The aim is to find the biaxial strain in the (0001) plane at which the density of AlGaAsN (P3m1) reaches 4.86 g/cm³, within 0.01 g/cm³. Calculations with PBEsol in Quantum ESPRESSO 7.5 are used to answer this. Runs can be carried out at -2.4, -1.6, -0.8 and 0 %, and at no other settings.

At 0 %, the initial calculation yields 4.68 g/cm³. It is known that stretching a crystal usually lowers its density. With the current value too low, the search therefore continues at -1.6 %, where the result is 4.79 g/cm³.

According to a linear estimate from the last two runs, the target lies at about -2.62 %. A run at the nearest available setting, -2.4 %, gives 4.85 g/cm³. This lies within the tolerance, and the search ends.